## Matching a wanted Debye temperature among crystals that contain mercury

To find a Debye temperature of 242.9 K, within 6.0 K, among 13 crystals that contain mercury, we calculate the Debye temperature of single candidates in turn, with PET-MAD-S 1.6 in UPET.

We start from values of mean nearest-neighbour distance that were already calculated for every candidate:

| candidate | mean nearest-neighbour distance (Å) |
|---|---|
| Cu2HgSiS4 (I-42m) | 2.2406 |
| CuAgHgSnSe4 (I-4) | 2.4939 |
| ZnCdHgTe3 (P3m1) | 2.7402 |
| Zn5HgTe3S3 (P3m1) | 2.4679 |
| ZnHg2Te3 (Imm2) | 2.7126 |
| BeHgS2 (P3m1) | 2.2044 |
| MgCdHg2Te4 (Pmm2) | 2.8182 |
| Hg4Te3S (P-4m2) | 2.7561 |
| Zn3HgTe3Se (Cm) | 2.5938 |
| NaHgAsS3 (Cc) | 2.3863 |
| K4HgAsP (R3m) | 2.9392 |
| Cd5HgTeSe5 (Cm) | 2.6727 |
| HgSnPN (P3m1) | 2.2268 |

Among crystals that contain mercury, a larger mean nearest-neighbour distance has mostly gone together with a lower Debye temperature in earlier results, and this guides our choice.

Starting with Cu2HgSiS4, we obtain 289.3 K.

The value lies above the target. Moving to a larger mean nearest-neighbour distance, we calculate Zn5HgTe3S3, whose mean nearest-neighbour distance is 2.4679 Å, and get 238.9 K.

This crystal meets the requirement, which completes the search.